To identify which of 11 crystals of four elements has an effective hole mass of 0.708 mₑ within 0.070 mₑ, we compute the effective hole mass of individual candidates sequentially with PBE in the unnamed code. The following table gives the band gap of the candidates, taken from previous calculations.

\begin{tabular}{lrr}
\hline
candidate & structure & band gap (eV) \\
\hline
AlGaIn3P5 & Pm & 0.7 \\
MgNb2Pb3O9 & P-3m1 & 2.6 \\
WMoPb2O8 & I-4 & 3.0 \\
YScGaN3 & Imm2 & 1.0 \\
Al3Ga2InN6 & P3m1 & 1.3 \\
Y2TaNbO8 & P1 & 2.9 \\
Zr2TiSnO8 & I-42m & 2.1 \\
MgZn2Sn3O6 & P3m1 & 0.8 \\
MgZn4CdO6 & P3m1 & 0.4 \\
CdSnPb4Te6 & P-3m1 & 0.5 \\
AlBAsN & P3m1 & 0.4 \\
\hline
\end{tabular}

As earlier results for crystals of four elements show, candidates whose band gap is larger usually have an effective hole mass that is larger as well. The search is steered by this trend.

The search starts with AlBAsN, which gives 0.318 mₑ.

The value lies below the target. The next candidate, YScGaN3, has a larger band gap of 1.0 eV and gives 0.555 mₑ.

The linear estimate based on the preceding two results gives a band gap of roughly 1.4 eV. We therefore calculate Al3Ga2InN6 (1.3 eV), the closest remaining candidate, and obtain 0.735 mₑ.

Accordingly, this is the crystal in question, and the search ends here.